## Tuning the density of ZrHfSnSe6 (P3m1) by changing the biaxial strain in the (0001) plane

The task was to find the biaxial strain in the (0001) plane that brought the density of ZrHfSnSe6 (P3m1) to 6.229 g/cm³, within 0.010 g/cm³. Each run was a PBE+D3(BJ) calculation done in VASP 6.6.1. We could only run calculations at -1, 0, +1 and +2 %, so we limited the search to these settings.

At 0 %, the first calculation gave 6.416 g/cm³. We were too high at this stage. Since stretching a crystal usually lowers its density, we moved to +2 %, on the side that should correct this. That run gave 6.234 g/cm³. With 6.234 g/cm³ at +2 %, we had reached the target of 6.229 g/cm³. The search took two runs.